The band gap of AlIn3O6 (R3) is to be brought to 1.942 eV, within 0.010 eV, by a suitable choice of biaxial strain in the (10-10) plane. The calculations use LDA in VASP. Calculations can be run only at the settings -2, -1, 0, +1 and +2 %, so the answer has to be taken from among these values.

A first run is made at -2 %. It gives 1.972 eV. The search began at the edge of the available settings, where the result came out too high. This leaves one direction open, and the run with 0 % gives 1.909 eV. Drawing a straight line through the two latest points puts the target at roughly -1.0 %. At -1 %, the nearest available setting, the result is 1.945 eV. This meets the target of 1.942 eV within the tolerance, and no further runs are needed.